Effect of biaxial strain in the plane normal to [001] on the volume per atom of SnS2 (CdI2 type)

Goal: find the biaxial strain in the plane normal to [001] at which SnS2 (CdI2 type) has a volume per atom of 23.01 Å³, within 0.06 Å³. We use PBE+D3(BJ) calculations in the unnamed plane-wave code. The data set covers -2.63, 0, +0.93 and +1.78 % and no other settings.

Run 1 is at +0.93 %. The result is 22.79 Å³. The value so far is too low. Since stretching a crystal usually gives it more volume, the next run uses +1.78 %. It gives 22.97 Å³. This matches the target of 23.01 Å³ within the tolerance. The search stops after two runs.